This search looks for the pressure that brings the minimum direct gap of AlAgS2 (I-42d) to 1.878 eV, within 0.006 eV, using PBEsol in VASP. The settings open to us are limited to 0, 1, 2 and 3 GPa.

Run one is at 3 GPa and gives 1.959 eV.

2 GPa comes next, because the first run, made at an extreme setting, gave too high a value and left settings on one side only. Result: 1.918 eV.

Following a straight line through the last two runs, about 1.0 GPa should hit the target. At 1 GPa, the nearest setting available, the result is 1.876 eV.

Target reached within the tolerance after three runs, so no further runs are needed.